### Screening crystals that contain copper by Debye temperature

Among 12 crystals that contain copper, we look for one whose Debye temperature is 280.82 K, to within 10.00 K. Each candidate is calculated in turn with SevenNet-0, using SevenNet.

The table below lists the volume per atom of each candidate, as known from earlier calculations.

| candidate | volume per atom (Å³) |
|---|---|
| Ti2CuRu (P4/mmm) | 14.678 |
| Cu3Ag6Pd3Sn4 (Cm) | 17.315 |
| NaCu3O2 (R-3m) | 14.685 |
| Hf2AlCu (P3m1) | 18.491 |
| Al3CoCu (P3m1) | 14.160 |
| Al5CuIr (P-6m2) | 15.139 |
| AlCuPt (P3m1) | 14.324 |
| In2CuAg4Pd (Pmm2) | 17.720 |
| AlGaCu2O4 (Imm2) | 10.797 |
| NiCu3PtIr (P3m1) | 13.190 |
| GaCdCuS3 (Cm) | 21.276 |
| Zn2CuO3 (Cm) | 12.190 |

The choice is guided by what earlier results show for crystals that contain copper: a larger volume per atom usually comes with a lower Debye temperature.

We begin with In2CuAg4Pd and obtain 167.28 K. To bring the value up, we move to a smaller volume per atom and take Ti2CuRu, at 14.678 Å³. The calculation gives 278.75 K. Its result lies within the tolerance of the target, so this is the crystal sought, found after two runs.